Which of 9 crystals of space group P6/mmm that contain indium has a density of 10.8 g/cm³, within 0.3 g/cm³? We calculate the density for one candidate at a time with PBE in VASP.

Below, each candidate appears with its known mean atomic mass.

| candidate | mean atomic mass (u) |
|---|---|
| InSbO2 | 67 |
| In2P | 87 |
| GaInO | 67 |
| TaIn2 | 137 |
| InAs5 | 82 |
| In2SiH2 | 52 |
| Ta4In3 | 153 |
| GaIn3P2 | 79 |
| AlIn | 71 |

The search draws on earlier results for crystals of space group P6/mmm that contain indium, which show that a higher mean atomic mass mostly comes with a higher density.

We start with GaIn3P2, which gives 3.9 g/cm³.

This is too low, so the next candidate has a higher mean atomic mass: Ta4In3, at 153 u. It gives 13.0 g/cm³.

Joining the last two results by a straight line gives a mean atomic mass of roughly 135 u. We take TaIn2 (137 u), the nearest candidate left, and obtain 10.8 g/cm³.

This crystal is the one the search looks for, so the search ends here.